### The pressure at which ZnS (zinc blende) reaches a target minimum direct gap

At which pressure does the minimum direct gap of ZnS (zinc blende) come to 2.42 eV, within 0.02 eV? We determine this with PBE in VASP. Only the settings 0, 2.5, 5, 7.5 and 10 GPa are open to calculation.

At 0 GPa, the first run yields 2.02 eV.

A first result below the target at the outermost setting leaves only one direction open. The search therefore turns to 2.5 GPa and finds 2.16 eV.

A straight line through the two latest results crosses the target near 7.1 GPa. We therefore calculate at 7.5 GPa, the nearest setting, and get 2.41 eV.

The value falls within the tolerance, and the search concludes here.

The following table gathers all runs from this section in the order of their execution.

```json
[
  {"pressure (GPa)": 0, "minimum direct gap (eV)": 2.02},
  {"pressure (GPa)": 2.5, "minimum direct gap (eV)": 2.16},
  {"pressure (GPa)": 7.5, "minimum direct gap (eV)": 2.41}
]
```